Among 8 crystals of space group I4/mmm, the aim was to find one with an effective electron mass of 0.506 mₑ, within 0.009 mₑ. Each candidate was calculated separately with r2SCAN+rVV10 in VASP.

Before the search, the band gap of each candidate was collected from earlier calculations:

```
candidate  band gap (eV)
La2MgO4             2.81
Sc2InN3             0.92
HgBr                2.10
InCl                1.84
Lu2MgO4             3.87
HgI                 1.67
HgCl                2.58
YSc2InN4            1.02
```

Earlier results for crystals of space group I4/mmm showed that those with a larger band gap mostly had a larger effective electron mass, and this was used to guide the choice of candidates.

For the first candidate, HgI, the effective electron mass was 0.202 mₑ.

This was too low, so a crystal with a larger band gap was chosen next: Lu2MgO4, whose band gap was 3.87 eV. It gave 0.500 mₑ.

The result was within the tolerance, so this crystal was the one looked for.